I am looking for a crystal among 12 crystals of three elements whose volume per atom is 19.36 Å³, within 0.60 Å³. Each candidate is calculated in turn with PBE in the unnamed plane-wave code.

The following table gives the known mean atomic mass for every candidate.

\begin{tabular}{lrr}
\hline
candidate & structure & mean atomic mass (u) \\
\hline
AlB2N3 & I4/mmm & 15.1 \\
LaHfO & Cmmm & 111.1 \\
Bi2TeO3 & P4/mmm & 98.9 \\
Ti2BN3 & P-62m & 24.8 \\
Cr2MoGe6 & Immm & 70.6 \\
ZnBe2Se3 & P4/mmm & 53.4 \\
Be3TeF4 & P1 & 28.8 \\
BaZn2H6 & Fm-3m & 30.5 \\
Zn2GaO2 & P6/mmm & 46.5 \\
Hf2NbN2 & Immm & 95.6 \\
Be4Pt2Os & P6/mmm & 88.1 \\
ZnRu2Te4 & I-4 & 111.1 \\
\hline
\end{tabular}

Earlier results for crystals of three elements show that those with a higher mean atomic mass mostly have a larger volume per atom. This guides the choice of the next candidate.

Be3TeF4 is calculated first and gives 17.58 Å³.

That is too low, so the next candidate should have a higher mean atomic mass: Zn2GaO2, with 46.5 u. It gives 18.11 Å³.

The last two results, on a straight line, call for a mean atomic mass near 88.2 u. Be4Pt2Os comes closest with 88.1 u and gives 13.72 Å³.

Be4Pt2Os does not follow the rule of thumb: its result moved away from the target. So mean atomic mass is not the whole story. The search goes on. Since the value is too low, a higher mean atomic mass is needed. LaHfO has 111.1 u and gives 19.83 Å³.

The search is complete after four runs, since this crystal is the one that was looked for.